At which biaxial strain in the (001) plane does the mean nearest-neighbour distance of SiC (zinc blende) attain 1.8707 Å, within a tolerance of 0.0010 Å? This question is addressed by PBEsol calculations in GPAW 26.7.0. The set of settings at which runs were possible comprises -3.6, -2.4, -1.2 and 0 % and no others.

A first calculation is made at 0 %, giving 1.8899 Å. The current value is too high. As stretching a crystal usually moves its atoms apart, the appropriate next setting is -2.4 %, for which the calculation returned 1.8705 Å. The result agrees with the target of 1.8707 Å within the tolerance, which concludes the search.